Objective: find the biaxial strain in the (0001) plane at which the density of TiSn2Se3S3 (P3m1) reaches 5.080 g/cm³ within 0.008 g/cm³. Each run is an r2SCAN+D3(BJ) calculation in VASP. Runs are available only at the following settings: -2.4, -1.6, -0.8 and 0 %.

The first run is made at 0 % and gives 4.915 g/cm³.

Because stretching a crystal usually lowers its density, and the value obtained so far is too low, the search moves to -1.6 %. This run gives 5.019 g/cm³.

A straight line through the last two runs reaches the target at about -2.54 %. The nearest available setting is -2.4 %, which gives 5.075 g/cm³.

This meets the target: at -2.4 % the value is 5.075 g/cm³. The search used three runs.